This search aims to identify, among 11 crystals that contain aluminium, one whose effective hole mass equals 0.18 mₑ within 0.02 mₑ. The effective hole mass of each candidate is computed individually with r2SCAN+D3(BJ) in GPAW 26.7.0. For each candidate, the minimum direct gap has already been calculated. The values are as follows.

| candidate | structure | minimum direct gap (eV) |
|---|---|---|
| Al2GaSbAs2 | I-4m2 | 1.5 |
| Al2TeSe | R3m | 1.9 |
| AlB5N6 | P-62m | 4.4 |
| AlGa2Sb3 | I-4m2 | 0.9 |
| AlGa2P3 | I-4m2 | 2.1 |
| ScAlTe3 | P3m1 | 0.9 |
| Al2GaAs2P | I-4m2 | 1.9 |
| Al2SeS | P-6m2 | 2.7 |
| AlSe | P-6m2 | 2.7 |
| AlGa2As3 | I-4m2 | 1.5 |
| Al8Te3Se3S2 | Pm | 1.3 |

The choice of the next candidate is guided by earlier results for crystals that contain aluminium, in which a larger minimum direct gap is mostly accompanied by a larger effective hole mass. The first crystal taken up is Al2GaAs2P, and its effective hole mass is found to be 0.27 mₑ. As the value is too high, a candidate with a smaller minimum direct gap is selected, namely Al2GaSbAs2, with 1.5 eV. Its result is 0.20 mₑ. The crystal thus meets the target of 0.18 mₑ, and the search concludes.